## Determination of the shear strain between [010] and [001] at which Zn3Ag3Sn2 (Pmm2) attains a target mean nearest-neighbour distance

Calculations with PBE in VASP 6.6.1 were used to find the shear strain between [010] and [001] that brings the mean nearest-neighbour distance of Zn3Ag3Sn2 (Pmm2) to 2.8317 Å within 0.0005 Å. The computed settings are restricted to 0, +1.12, +2.25 and +3.38 %.

The initial calculation at 0 % yields 2.8335 Å. A value that is too high at the very end of the range leaves only the settings on one side to be tried, and the search accordingly moved to +2.25 %, where the result was 2.8281 Å. From a straight line through the previous two runs, the target is expected at about +0.7 %. The next run was therefore made at +1.12 % and gives 2.8316 Å. This meets the target within the tolerance, so the search terminates.